Let's find the pressure at which the maximum zone-centre phonon frequency without LO shift of ZrSiO4 (Cmmm) hits 887.20 cm⁻¹, within 3.00 cm⁻¹. We use GPAW with PBEsol for each run. Keep in mind that runs are possible only at 0, 3, 6 and 12 GPa, and at no other setting.

At 0 GPa, our first calculation comes out at 831.69 cm⁻¹. Since the first run sat at one end of the range and its value was already too low, there is only one direction left to go. So we move to 6 GPa, which gives 860.81 cm⁻¹. If we draw a straight line through the last two points, it hits the target near 11.4 GPa. So we run at 12 GPa, the closest available setting, and get 887.76 cm⁻¹. This is close enough to 887.20 cm⁻¹, and we can stop after three runs.